# Dependence of the formation energy of Y2Sc2In3N7 (Imm2) on share of In replaced by Ga

At what share of In replaced by Ga does Y2Sc2In3N7 (Imm2) have a formation energy of -0.97 eV/atom, within 0.01 eV/atom? Calculations with PET-OMat-S in UPET 0.3.1 answer this. Calculations are available only at the following settings: 0, 33.3, 66.7 and 100 %.

A first calculation at 0 % returns -0.92 eV/atom. Too high a value at the very first setting, which lies at one end of the range, leaves settings on one side only. Of these, 33.3 % is tried next and gives -0.93 eV/atom. Moving further in the same direction, to 100 %, gives -1.00 eV/atom. Drawing a straight line through the two latest results puts the target near 71 %. At 66.7 %, the nearest setting, the result is -0.97 eV/atom. With that, the result lies within the tolerance, and the search stops after four runs.